Which of 13 crystals that contain tin has a band gap of 2.59 eV, within 0.20 eV? To answer this, the band gap was calculated for one candidate at a time with HSE06 in VASP 6.6.1. The geometries used here come from an earlier relaxation with PBEsol. The table that follows gives the mean atomic mass of each candidate, known in advance.

```
candidate         structure  mean atomic mass (u)
Cu4Hg2GeSnTe8          Amm2                116.72
Li2HgSnSe3S              Cm                 75.27
Ti2SnO6                C222                 34.49
HfPdSn         half-Heusler                134.54
HfSnS3                 Pnma                 78.68
Ta2Sn2Pb4O13           Imm2                 77.91
Cs2SnPbBr6           P4/mmm                107.12
ZrSnSe4                 I-4                 87.64
Si2GeSnO8              Cmmm                 31.29
Sn2SbI                P-6m2                121.52
Si4Ge3Sn                 Pm                 56.12
SiGe4Sn                Imm2                 72.89
Li2SnS2O                 P1                 35.45
```

The choice of candidates was guided by earlier results for crystals that contain tin, in which those with a higher mean atomic mass mostly show a smaller band gap.

1. The search opens with Sn2SbI, whose band gap comes out at 0.00 eV.
2. Since the value is below the target, the next choice is SiGe4Sn, whose mean atomic mass is lower at 72.89 u. The result is 0.63 eV.
3. Since the value falls short, a candidate with a lower mean atomic mass comes next. That is Si2GeSnO8 (31.29 u), which gives 4.45 eV.
4. A straight line through the last two results puts the target at a mean atomic mass of about 51.55 u. Of the remaining candidates, Si4Ge3Sn comes nearest (56.12 u) and gives 0.60 eV.
5. Joining the last two results by a straight line gives an estimated mean atomic mass of about 43.29 u, and Li2SnS2O, with 35.45 u, is the closest candidate left. Its result is 2.71 eV.

Because this result lies within the tolerance, this crystal is the one sought, identified after five runs.